This section searches 8 crystals of four elements for an effective hole mass of 1.695 mₑ, with a tolerance of 0.050 mₑ. The effective hole mass is calculated for each candidate in turn, with TASK in GPAW. Before these calculations, the structures were relaxed with a different method, PBEsol.

For each candidate, the band gap is already known from earlier calculations:

\begin{tabular}{lrr}
\hline
candidate & structure & band gap (eV) \\
\hline
Ca6AsP2I3 & C2/m & 2.5 \\
BeCd2SeS2 & Imm2 & 3.1 \\
Y4TeSeO4 & Cmmm & 2.9 \\
HfZn2SnO6 & R3 & 4.4 \\
ZrHf2TiSe8 & I-42m & 0.8 \\
HfSi2SnO8 & Pmmm & 3.5 \\
AlGaInP3 & P3m1 & 2.2 \\
ZrTiSn2O6 & I4mm & 2.2 \\
\hline
\end{tabular}

The choice is guided by a trend seen in earlier results for crystals of four elements: those with a larger band gap mostly show a larger effective hole mass. The first candidate is HfZn2SnO6, with an effective hole mass of 3.239 mₑ. That is too high, so a crystal with a smaller band gap comes next: Y4TeSeO4, whose band gap is 2.9 eV. It gives 0.516 mₑ. A linear estimate places the target at a band gap of about 3.5 eV. The nearest candidate still available is HfSi2SnO8, with 3.5 eV, and its result is 1.729 mₑ. With this result the target is met, and the search among the crystals is complete.